Finding the pressure that gives MgHgH3F (Amm2) a target minimum direct gap

The question is at which pressure the minimum direct gap of MgHgH3F (Amm2) reaches 1.051 eV, within 0.010 eV. I approached it with PW91 calculations in SIESTA 5.4.2. No settings other than 0, 2, 4 and 8 GPa can be used for the runs.

At 0 GPa, the calculation gives 0.978 eV. Since the starting point was an extreme setting and the result was too low, the search can only move in one direction. The next candidate is 2 GPa, and it yields 1.048 eV. This meets the target within the tolerance. The search is complete after two runs.